Which biaxial strain in the (0001) plane brings the c-axis lattice thermal conductivity at 300 K of BaMg2Sb2 (P-3m1) to 5.9 W/(m K) within 0.1 W/(m K)? Runs with PBEsol in VASP answer this. The available settings are -1.6, -0.8, 0, +0.8 and +1.6 %. No other settings can be run.

A first calculation at −1.6 % returns 6.5 W/(m K). After a first run at the end of the range that came out too high, only one direction is left. 0 % gives 5.9 W/(m K). That matches 5.9 W/(m K) within the tolerance, and the search is done.